This study identifies, by calculation, the biaxial strain in the (110) plane required for the volume per atom of GaAs (zinc blende) to equal 24.428 Å³ within 0.050 Å³. All runs use GFN1-xTB as implemented in tblite 0.8.0. The search is restricted to the discrete settings -1, 0, +1 and +2 %.

Starting at 0 %, we obtain 24.087 Å³.

The result to date is too low. It is established that stretching a crystal usually gives it more volume, so the search continues with +2 %, for which a value of 24.755 Å³ is obtained.

The last two runs, joined by a straight line, indicate a setting of about +1.0 %. The nearest available choice is +1 %, returning 24.411 Å³.

As this matches 24.428 Å³ within the tolerance, the procedure is complete after three runs.